**Picking one of the crystals that contain aluminium by its isotopically pure lattice thermal conductivity at 300 K**

The task is to pick out, from 10 crystals that contain aluminium, a crystal whose isotopically pure lattice thermal conductivity at 300 K is 23.86 W/(m K) within 2.00 W/(m K). Each candidate is calculated in turn with PBEsol, using the unnamed code. We already have the Debye temperature of each candidate from earlier calculations. I have listed them here:

| candidate | structure | elastic Debye temperature (K) |
|---|---|---|
| Al2In2BiAs3 | Amm2 | 243 |
| AlInO3 | R32 | 588 |
| Al2Ga4Sb3As3 | P3m1 | 293 |
| AlIn5Sb3As3 | P3m1 | 221 |
| AlGa4N5 | R3m | 651 |
| Al6SbAs3P2 | P3m1 | 386 |
| AlGa5As2P4 | P3m1 | 395 |
| AlN | NiAs type | 1104 |
| Al2GaInSb4 | P-4m2 | 248 |
| AlGaIn2Sb4 | R3m | 221 |

For crystals that contain aluminium, earlier results suggest that the Debye temperature and the isotopically pure lattice thermal conductivity at 300 K mostly rise together: a higher Debye temperature tends to mean a higher isotopically pure lattice thermal conductivity at 300 K. I chose the candidates with this in mind.

1. I started with AlN, which gave 52.43 W/(m K).
2. Too high, so the search moved to a lower Debye temperature. The next candidate, AlGa4N5 with 651 K, gave 135.50 W/(m K).
3. With AlGa4N5, the result went the wrong way, which shows that the Debye temperature doesn't decide everything. I continued the search. Since the result is above the target, I moved to a lower Debye temperature and took AlIn5Sb3As3 (221 K), which gave 6.82 W/(m K).
4. Drawing a straight line through the last two results, the target should lie near a Debye temperature of 278 K. The closest remaining candidate is Al2Ga4Sb3As3 (293 K), which gave 19.82 W/(m K).
5. Too low, so the search moved to a higher Debye temperature. The next candidate, Al6SbAs3P2 with 386 K, gave 24.34 W/(m K).

That matches the target of 23.86 W/(m K) within the tolerance, so this is the crystal I was looking for. It took five runs to find it.